The biaxial strain in the (11-20) plane giving ZnSiN2 (R3m) a longitudinal speed of sound of 7.78 km/s (within 0.05 km/s) is sought. Each run uses PBEsol in Quantum ESPRESSO. Runs are available only at 0, +1.5, +3 and +4.5 %.

Initial setting 0 %, result 8.02 km/s. Result of the first run is above the target. That run already sat at the limit of the range, so the search can only move one way. +3 % gives 7.51 km/s. A line through the last two results gives about +1.4 %. Nearest setting is +1.5 %, result 7.80 km/s. This is within the tolerance around the target of 7.78 km/s, so the search ends here after three runs.

Table of runs, in the sequence in which they were carried out:

| strain (%) | longitudinal speed of sound (km/s) |
|---|---|
| 0 | 8.02 |
| 3 | 7.51 |
| 1.5 | 7.80 |